Which of 16 films with (11-20) faces has an ionisation energy of 4.9 eV, within 0.1 eV? The ionisation energy is calculated with r2SCAN+D3(BJ) in VASP, one candidate at a time. The geometries used here were relaxed with PBE first. The band gap of every candidate has been calculated before. These values appear in the table.

| candidate | crystal structure | film | band gap (eV) |
|---|---|---|---|
| Al2Ga3P5(11-20) | R3m | 7.8 Å | 1.61 |
| MgO(11-20) | P6_3/mmc | 8.8 Å | 3.60 |
| AlGa4Sb5(11-20) | R3m | 6.6 Å | 0.29 |
| HgCdSe2(11-20) | – | 9 Å, Se at the surface | 1.35 |
| CdHgSeS(11-20) | – | 9 Å, S at the surface | 1.42 |
| MgCd4Se5(11-20) | R3m | 6.5 Å | 2.04 |
| Li3As(11-20) | P6/mmm | 4.5 Å | 1.35 |
| CdHgTeSe(11-20) | – | 9 Å, Te at the surface | 1.46 |
| Al2AsP(11-20) | P3m1 | 7.9 Å | 2.13 |
| Al4SbAsP2(11-20) | R3m | 4.1 Å | 2.22 |
| AlGaInAs3(11-20) | P3m1 | 8.3 Å | 1.48 |
| In2PN(11-20) | P3m1 | 7.8 Å | 0.84 |
| AlBSbAs(11-20) | R3m | 3.9 Å | 1.54 |
| In2AsP(11-20) | R3m | 8.6 Å | 1.30 |
| AlIn2AsP2(11-20) | P3m1 | 6.2 Å | 0.91 |
| Mg2SeS(11-20) | P3m1 | 12.5 Å | 3.62 |

Among films with (11-20) faces, those with a larger band gap mostly have a higher ionisation energy. We use this trend to choose the next candidate. For the first candidate, MgCd4Se5(11-20), the ionisation energy is 6.0 eV. This is too high. The next candidate should have a smaller band gap. In2PN(11-20), at 0.84 eV, gives 5.4 eV. Too high. Next comes AlGa4Sb5(11-20), whose band gap is smaller at 0.29 eV. Its result is 4.9 eV. Its result lies within the tolerance of the target value, 4.9 eV. This crystal is the one sought.